### Pressure required for a given lattice parameter a of Li2O (antifluorite)

Calculations with rigid-ion Morse in LAMMPS 22 Jul 2025 are used to find the pressure that gives Li2O (antifluorite) a lattice parameter a of 4.604 Å, with a tolerance of 0.003 Å. Runs are available at 0, 1.5, 3, 4.5 and 6 GPa and at no intermediate or further settings.

The first run, at 0 GPa, gives 4.623 Å.

The result so far is too high. Since pressure usually shortens the lattice parameters, the next run used 1.5 GPa, which gave 4.606 Å.

This meets the target within the tolerance. The search stops here, with two runs made in total.